Using MACE-MPA-0 in MACE 0.3.16, candidates among 10 crystals that contain iron are calculated one by one until one has a Debye temperature within 5.00 K of 360.49 K. Known mean nearest-neighbour distances of the candidates, from earlier calculations, are listed below.

| candidate | mean nearest-neighbour distance (Å) |
|---|---|
| Fe2CoNi4Pd (P4/mmm) | 2.51 |
| Fe8Co7Ni (P4/mmm) | 2.47 |
| FeNiPdIr (Pmmm) | 2.63 |
| Fe3NiPt3Ir (P2/m) | 2.63 |
| CdFeCo2 (P4/mmm) | 2.53 |
| Fe6Ni2AsP3 (Pm) | 2.23 |
| Fe2PdRh (P4/mmm) | 2.65 |
| MnFeNi5Pt (Imma) | 2.51 |
| MnFe2Ni5Pd4 (Pmm2) | 2.57 |
| Fe2SbAsS2 (P-1) | 2.28 |

Earlier results for crystals that contain iron show that those with a larger mean nearest-neighbour distance mostly have a lower Debye temperature. This guides the choice of the next candidate.

For Fe8Co7Ni, the first candidate, the calculation gives 511.80 K. The result lies above the target, so Fe2PdRh, whose mean nearest-neighbour distance is larger at 2.65 Å, is tried. It gives 363.72 K. Match found. The search is complete after two runs.